Which of the crystals that contain tin has the formation energy I want?

I had 10 crystals that contain tin and wanted one with a formation energy of -0.50 eV/atom, give or take 0.04 eV/atom. Using PBE+D3(BJ) in VASP, I calculated the formation energy for one candidate after another. I started from earlier calculations, which provide the volume per atom of every candidate, as listed below.

```
candidate	volume per atom (Å³)
LiAlSn2P4 (I-4)	22.6
TiSn2Se2S4 (P-3m1)	22.2
ZrSn2Se6 (C2/m)	25.4
Sn3SeS5 (Cm)	23.1
HfPt2SnS8 (C2/m)	20.1
SnSe2 (Pa-3)	25.0
MgSnO2 (P2_1/m)	15.7
SnSeS (P-6m2)	22.9
VSnSe2S2 (P2/m)	20.9
Zn2CdSn3O6 (P4mm)	15.6
```

Earlier results for crystals that contain tin show that those with a larger volume per atom mostly have a higher formation energy, and I used this to guide my choice.

The first candidate is Zn2CdSn3O6, and its formation energy comes out as -1.11 eV/atom. That is too low, so next comes a crystal with a larger volume per atom: VSnSe2S2, with 20.9 Å³. It gives -0.54 eV/atom. That value is what I was looking for, so the search ends with this crystal.